Our goal is to find, among 14 crystals of two elements, a crystal with a longitudinal speed of sound of 5.7 km/s, to within 0.2 km/s. The longitudinal speed of sound is calculated with LDA in the unnamed code, one candidate at a time.

To guide the choice we have the mean atomic mass for all candidates, as listed here.

| candidate | structure | mean atomic mass (u) |
|---|---|---|
| Zn2Ge | antifluorite | 68 |
| GeTe | R3m | 100 |
| VPt3 | Cu3Au type | 159 |
| ZnO | wurtzite | 41 |
| PbS | rock salt | 120 |
| GeSn3 | P2/m | 107 |
| CoPt7 | Fm-3m | 178 |
| Sc4C3 | R-3m | 31 |
| NbPt3 | Cu3Au type | 170 |
| GeSe | rock salt | 76 |
| Si3Ge | P2/m | 39 |
| Mg2Ge | antifluorite | 40 |
| TcO3 | ReO3 type | 36 |
| VB | rock salt | 31 |

Among crystals of two elements, earlier results show that a higher mean atomic mass mostly comes with a lower longitudinal speed of sound. This guides which candidate we try next.

1. Our first choice is PbS, and we get 3.7 km/s.
2. As the result falls short of the target, Zn2Ge, with a lower mean atomic mass of 68 u, is calculated next and gives 3.9 km/s.
3. With the value below the target, Sc4C3 is tried next for its lower mean atomic mass of 31 u. The result is 7.4 km/s.
4. From the last two results, a straight line says we need a mean atomic mass of roughly 49 u. Among the remaining crystals, ZnO is nearest with 41 u. Its result is 6.0 km/s.

Here is where the search stops. The rule that guided us, together with everything computed so far, puts the mean atomic mass we need somewhere between 41 u and 68 u, and none of the remaining candidates lies in that range. The nearest result came from ZnO, with 6.0 km/s, compared with the target of 5.7 km/s.